At which biaxial strain in the (001) plane does the minimum direct gap of HfO2 (P2_1/c) reach 4.695 eV, within 0.007 eV? Calculations with r2SCAN+rVV10 in VASP answer this. These calculations use structures relaxed with r2SCAN. We can run at -1.2, 0, +1.2 and +2.4 % and at no other setting.

The run at 0 % comes first and gives 4.648 eV.

Since the value is too low and one run leaves the direction open, we test +1.2 % and get 4.602 eV.

A linear estimate from the last two runs puts the target at about -1.2 %, so we run the closest setting, -1.2 %, and get 4.698 eV.

This lies close enough to the target of 4.695 eV, and the search is complete after three runs.

In order of execution, the runs were as follows.

```
strain (%)  minimum direct gap (eV)
0                             4.648
1.2                           4.602
-1.2                          4.698
```